### Data on RuP2 (Pnnm): surface energy versus thickness of a film with (100) faces

Calculations with PBEsol in VASP were used to determine at which thickness of a film with (100) faces the surface energy of RuP2 (Pnnm) comes to 2.752 J/m², within 0.002 J/m². Runs are available at 5.1, 7.7, 10.2 and 12.8 Å and at no other settings, which means the setting in question can only be one of these.

A first calculation at 7.7 Å yields 2.747 J/m².
Being too low, this value calls for a second run to settle the direction, made at 5.1 Å and giving 2.678 J/m².
Having gone the wrong way, the search continues on the other side, at 10.2 Å, with a result of 2.752 J/m².
This lies within the tolerance, so the search ends here after three runs.